## Which of the crystals of space group P-62m that contain phosphorus has the required maximum atomic spin moment

The task is to find which of 9 crystals of space group P-62m that contain phosphorus has a maximum atomic spin moment of 2.9 μB, within 0.1 μB. The maximum atomic spin moment is computed with PBE in the unnamed plane-wave code, one candidate at a time.

From earlier calculations, the volume per atom of each candidate is already known:

| candidate | volume per atom (Å³) |
|---|---|
| Mn2P | 11.56 |
| FeCo2MoP2 | 11.56 |
| Mn3Ru3AsP2 | 13.91 |
| Co2NiRhP2 | 11.67 |
| Mn3Cu3AsP2 | 13.26 |
| MnNiP | 11.42 |
| Mn3Ni3AsP2 | 12.06 |
| Mn3Pd3AsP2 | 14.98 |
| Mn3Co3AsP2 | 11.87 |

For crystals of space group P-62m that contain phosphorus, previous results indicate that the maximum atomic spin moment mostly rises with the volume per atom: a larger volume per atom tends to mean a larger maximum atomic spin moment. The choice of candidate follows this trend.

Starting with Mn2P, we obtain 2.6 μB.

That is below the target, so the next candidate should have a larger volume per atom: Mn3Ni3AsP2, whose volume per atom is 12.06 Å³. It gives 2.6 μB.

To bring the value up toward the target, we try a larger volume per atom. Mn3Cu3AsP2, at 13.26 Å³, gives 3.0 μB.

This crystal meets the target of 2.9 μB within the tolerance, so it is the one we were looking for, found after three runs.